# Identification of a crystal with a given density of states near the Fermi level from among films that contain tantalum

From 13 films that contain tantalum, a crystal is to be identified whose density of states near the Fermi level is 1.3 states/eV per atom, within 0.1 states/eV per atom. The density of states near the Fermi level is obtained one candidate at a time from rev-vdW-DF2 calculations in CP2K. Earlier calculations provide the mean nearest-neighbour distance for every candidate, as shown below.

\begin{tabular}{lrrr}
\hline
candidate & crystal structure & film & mean nearest-neighbour distance (Å) \\
\hline
Zr2TaN3(10-10) & – & 8 Å, Ta at the surface & 2.202 \\
TiTaNb2Ru4(010) & – & 12 Å, Ti at the surface & 2.641 \\
TaPtWSi2Ge(100) & – & 8 Å, Pt at the surface & 2.641 \\
Ta2NbGe6(001) & – & 14 Å, Ta at the surface & 2.626 \\
TaNb3Ru4(010) & – & 12 Å, Nb at the surface & 2.641 \\
HfTa2C3(001) & I4/mmm & 13.5 Å & 2.188 \\
TaNb2VRu4(010) & – & 12 Å, V at the surface & 2.582 \\
Hf2Ta3(100) & C2/m & 13.8 Å & 2.798 \\
TaNb2Ru4W(010) & – & 12 Å, W at the surface & 2.608 \\
HfTaNbGe6(001) & – & 14 Å, Hf at the surface & 2.694 \\
Hf2TaC3(010) & Immm & 9.1 Å & 2.211 \\
TiTaNbGe6(001) & – & 14 Å, Ti at the surface & 2.634 \\
Hf3Ta2W5C5(11-20) & – & 8 Å, Ta at the surface & 2.109 \\
\hline
\end{tabular}

The choice is guided by earlier results for films that contain tantalum: where the mean nearest-neighbour distance is larger, the density of states near the Fermi level is mostly higher as well. For Zr2TaN3(10-10), the first candidate, the calculation gives 0.3 states/eV per atom. To raise the result, the search moves to a larger mean nearest-neighbour distance: Hf2Ta3(100), with 2.798 Å, gives 1.3 states/eV per atom. This lies within the tolerance, and the crystal is accordingly the one sought.